# Locating a wanted maximum gap near the Fermi level among point defects in crystals that contain aluminium

Among 12 point defects in crystals that contain aluminium, which one has a maximum gap near the Fermi level of 0.56 eV to within 0.04 eV? I find out by calculating candidates one by one with PBE+D3(BJ), in CP2K. From earlier calculations, the candidates have the distances to the site's neighbours shown here.

```
candidate,crystal structure,defect,mean distance to neighbours (Å)
AlGaInP3,P3m1,"Cd-doped, cell of 36 atoms",2.5548
AlInP2,R3m,25% Sn,2.6182
Al2GaSb3,P3m1,"P-doped, cell of 24 atoms",2.4486
Al2SbP,P-4m2,"Te-doped, cell of 32 atoms",2.7058
AlInAsP,Pmm2,"25% S, −1.5% biaxial strain in the (001) plane",2.5355
Al3GaIn2N6,P31m,"Si-doped, cell of 36 atoms",1.8197
AlIn4As5,I-4m2,25% Mg,2.6359
Al2SbAs,P-4m2,"Ge-doped, cell of 32 atoms",2.6407
AlGaInSb3,Imm2,6.67% Ge,2.5555
AlBN2,P3m1,"25% C, −1% biaxial strain in the (0001) plane",1.8114
Al2B3As5,C2,11.1% Ge,2.4329
GaAlAs2,P-4m2,"Si-doped, +2% biaxial strain in the (001) plane, cell of 32 atoms",2.4397
```

Among point defects in crystals that contain aluminium, a larger distance to the site's neighbours has mostly gone with a smaller maximum gap near the Fermi level in earlier results. I let this guide which candidate to try. A first calculation, for AlGaInSb3 with 6.67% Ge, gives a maximum gap near the Fermi level of 0.20 eV. That is too low, so I turn to a crystal with a smaller distance to the site's neighbours: Si-doped GaAlAs2, whose distance to the site's neighbours is 2.4397 Å. It gives 0.57 eV. This is the crystal I was looking for.